This section determines the share of Sc replaced by Al for which the mean nearest-neighbour distance of Sc3BiO6 (R3) is 2.00 Å within 0.01 Å. All runs use SCAN in VASP. Runs are available at 0, 33.3, 66.7 and 100 % and at no intermediate or further settings.

The run at 66.7 % is the first and gives 1.95 Å. Because the value is too low and one point does not give the direction, the next run is at 33.3 %. The result is 2.00 Å. This is sufficiently close to the target of 2.00 Å, so the search ends after two runs.